The aim is a mean nearest-neighbour distance of 2.4095 Å for Al2GaAsP2 (Cm), within 0.0050 Å. The share of Al replaced by In required is searched for with PBEsol in the unnamed plane-wave code. No settings other than 0, 25, 50, 75 and 100 % were considered in the runs.

A first run at 100 % gives 2.4790 Å. Since the value at the extreme setting was already too high, the search is limited to the settings on one side. 50 % is tried next and gives 2.4087 Å.

With this, the tolerance is satisfied. In total, two runs were made. Interpolation between the runs places exactly 2.4095 Å at about 50.6 %.